Which of the crystals of three elements has the mean nearest-neighbour distance we want

Out of 10 crystals of three elements, which one has a mean nearest-neighbour distance of 1.978 Å, within 0.010 Å? We calculate mean nearest-neighbour distance one candidate at a time with LDA+U in the unnamed code.

We start from the mean atomic mass of each candidate, which is already known:

```
candidate                  mean atomic mass (u)
TiSiO4 (Cmmm)                              23.3
LiYO2 (P6_3/mmc)                           32.0
ZrHfO4 (P-4m2)                             55.6
CrWO6 (Pm)                                 41.5
ZrGeO4 (P-4m2)                             38.0
SrTiO3 (cubic perovskite)                  36.7
ZnSn3O4 (P-1)                              60.7
Fe2CoO4 (spinel)                           33.5
CuScO2 (R-3m)                              35.1
ErRh3C (Pm-3m)                             97.6
```

For crystals of three elements, a higher mean atomic mass has mostly gone with a larger mean nearest-neighbour distance in earlier results, so that's a useful guide here.

1. The first candidate is ErRh3C, which gives 2.208 Å.
2. Too high. Next is ZnSn3O4, whose mean atomic mass is lower at 60.7 u, and it gives 2.074 Å.
3. Fitting a straight line through the last two results, we'd want a mean atomic mass of roughly 34.3 u. Fe2CoO4 comes closest among the rest at 33.5 u. It gives 1.981 Å.

This one meets the target of 1.978 Å within the tolerance, which makes it the crystal we were after.